Among 13 crystals of four elements, a density of 4.7 g/cm³, within 0.1 g/cm³, is sought. Each candidate is calculated in turn with PBE+D3(BJ) in GPAW. Each candidate is listed with its known mean atomic mass:

| candidate | structure | mean atomic mass (u) |
|---|---|---|
| Bi2Sb2Te5Se | Cm | 137.85 |
| Ga2BiSbTe6 | Pm | 123.58 |
| ZrHfSe2S2 | P-3m1 | 81.96 |
| VWTe2S2 | P-6m2 | 92.35 |
| CuBiSbCl | P3m1 | 107.43 |
| BiSbAs2Cl2 | P-6m2 | 91.91 |
| ZrHfSe3S | P3m1 | 89.78 |
| ZrTiBr3Cl3 | P31m | 60.64 |
| Re3WSe4S4 | R3m | 98.88 |
| NbW3Se2S6 | P3m1 | 82.89 |
| Sb2SeSI2 | Pmc2_1 | 101.39 |
| GaIn2As2P | P3m1 | 80.03 |
| ZrSn2Se5S | P3m1 | 83.95 |

Among crystals of four elements, those with a higher mean atomic mass have mostly had a higher density in earlier results, and the search uses this.

First candidate: ZrSn2Se5S. Its density comes out as 5.6 g/cm³. This is too high, so the next candidate has a lower mean atomic mass: ZrTiBr3Cl3, with 60.64 u. It gives 3.7 g/cm³. Following a linear estimate, the target should lie at a mean atomic mass of about 72.91 u. No remaining crystal is closer to this than GaIn2As2P, at 80.03 u. Its result is 5.2 g/cm³. No candidate was found for the target of 4.7 g/cm³. The expected mean atomic mass lies between 60.64 u and 80.03 u, as set by the results and the search rule, and no untried candidate has a value there. GaIn2As2P came closest, with 5.2 g/cm³.